## Finding the strain along [0001] under uniaxial stress that gives NbPt6Mo (P-6m2) the uniaxial stress I want

Which strain along [0001] under uniaxial stress brings the uniaxial stress of NbPt6Mo (P-6m2) to -6.950 GPa, within 0.700 GPa, can be answered with rev-vdW-DF2 calculations in CP2K, and that is what was done here. The calculations can only be done at -2, -1, +1 and +2 %, not at values in between.

A first calculation at +2 % comes out at 6.480 GPa. At this point the result is too high. We know that more stretching needs more tensile stress, so the search moves to +1 %, and that run gives 3.337 GPa. Following a linear estimate based on the last two runs, the target lies near -2.3 %. The nearest available choice, -2 %, gives -7.160 GPa. That falls within the tolerance, so no further runs are needed.